For Al3GaAs2P2 (Pm), the strain along [001] under uniaxial stress is sought at which the volume per atom comes to 21.833 Å³, within 0.010 Å³. Each run is a calculation with PET-OMAD-S in UPET 0.3.1. The set of settings at which calculations were possible is limited to 0, +0.8, +1.6 and +2.4 %.

The first calculation, at 0 %, gives 21.579 Å³.

Given that the present result is too low, and given that stretching a crystal usually gives it more volume, the appropriate next setting is +1.6 %. It gives 21.749 Å³.

A straight line through the preceding two runs meets the target at approximately +2.39 %. Since +2.4 % is the nearest setting available, the calculation is made there, giving 21.835 Å³.

Since this agrees with the target of 21.833 Å³ to within the tolerance, the search concludes after three runs.

A summary of all runs, in the sequence in which they were made, is provided below.

| strain (%) | volume per atom (Å³) |
|---|---|
| 0 | 21.579 |
| 1.6 | 21.749 |
| 2.4 | 21.835 |